This search looks for the share of W replaced by Co at which the mean nearest-neighbour distance of TaWMo (P3m1) hits 2.733 Å to within 0.005 Å, using PBE as implemented in VASP 6.6.1. Only 0, 33.3, 66.7 and 100 % are available as settings for a run.

A first calculation at 100 % yields 2.673 Å. Because the first run already used an extreme setting and its value was too low, the search can only move in one direction. We tried 33.3 % next, which gives 2.730 Å. This is close enough to the target of 2.733 Å, and the search stops after two runs.